**Density of Al3In2As5 (R3m) as a function of biaxial strain in the (0001) plane**

The workflow varies the biaxial strain in the (0001) plane for Al3In2As5 (R3m). It stops when the calculated density is within 0.020 g/cm³ of 4.654 g/cm³. All runs use PET-OMat-S+D3(BJ) in UPET. Runs are possible only at the following settings: -4.5, -3, -1.5 and 0 %.

The first run is at 0 %. It gives 4.561 g/cm³.

The value so far is too low. Since stretching a crystal usually lowers its density, the next setting is taken from the side this points to. That setting is -1.5 %. It gives 4.659 g/cm³. The result matches the target of 4.654 g/cm³ within the tolerance. No further runs are needed.